### Identification of a crystal with a specified formation energy among crystals of space group Fm-3m

A crystal with a formation energy of −2.7978 eV/atom, within a tolerance of 0.0900 eV/atom, is sought among 13 crystals of space group Fm-3m. Calculations are performed one crystal at a time, with PBEsol in VASP. The following values of volume per atom were taken from earlier calculations on the candidates.

| candidate | volume per atom (Å³) |
|---|---|
| Ba2ZnWO6 | 13.24 |
| CaPb2TeO6 | 13.99 |
| La2ZnSnO6 | 12.78 |
| K2GaAgCl6 | 24.87 |
| Ba2SrSO6 | 13.46 |
| VMo3 | 14.72 |
| Rb2ZrCl6 | 28.64 |
| Cs2LiYCl6 | 27.77 |
| SrYPb6 | 28.83 |
| Ba2CaTeO6 | 14.80 |
| BaTi2SnO6 | 12.27 |
| Ba2NiMoS6 | 20.64 |
| Ba2SrIrO6 | 15.45 |

Among crystals of space group Fm-3m, a larger volume per atom has mostly been found together with a higher formation energy in earlier results, and the search is guided accordingly.

1. Starting with Ba2NiMoS6, a value of −1.0030 eV/atom was obtained.
2. To bring the value down, the search moved to a smaller volume per atom: BaTi2SnO6, with 12.27 Å³, gave −2.7639 eV/atom.

The result lies within the tolerance, and the crystal is taken as the one that was looked for.